## Films that contain iron screened by density of states near the Fermi level

The target was a density of states near the Fermi level of 1.171 states/eV per atom, within 0.030 states/eV per atom, among 13 films that contain iron. Each candidate was calculated separately with PBEsol in Quantum ESPRESSO 7.5.

Earlier calculations had already given the mean nearest-neighbour distance of every candidate. These values were as follows.

```
candidate,crystal structure,film,mean nearest-neighbour distance (Å)
Fe2MoB4(001),Immm,18.8 Å,1.932
MnFe2Ni9(0001),P-3m1,6.1 Å,2.448
SrFePdGe2(100),I-4m2,8.5 Å,2.542
MnFeTe2(10-10),P-3m1,3.5 Å,2.624
V2FeRu(110),P4/mmm,8.3 Å,2.413
FeNi2(001),P2/m,6.0 Å,2.438
FeW3(110),Fm-3m,4.4 Å,2.491
FeB(001),Cmcm,8.9 Å,1.934
AlFe(110),CsCl type,8.0 Å,2.476
TlFeNiS2(100),I-4m2,5.5 Å,2.284
MgFe2O3(001),I4/mmm,12.9 Å,2.082
FeCo2(001),I4/mmm,10.6 Å,2.449
FeCo2NiB2(110),Fmm2,5.4 Å,2.023
```

Since earlier results for films that contain iron had mostly paired a larger mean nearest-neighbour distance with a higher density of states near the Fermi level, this relation was used to pick the next candidate.

FeCo2NiB2(110) was calculated first and gave 0.791 states/eV per atom. The value lay below the target. V2FeRu(110), with a larger mean nearest-neighbour distance of 2.413 Å, was calculated next and gave 1.106 states/eV per atom. A linear estimate through the last two results suggested a mean nearest-neighbour distance near 2.493 Å. The nearest remaining candidate, FeW3(110) at 2.491 Å, yielded 1.172 states/eV per atom. This crystal was the one sought, and no further candidates were examined.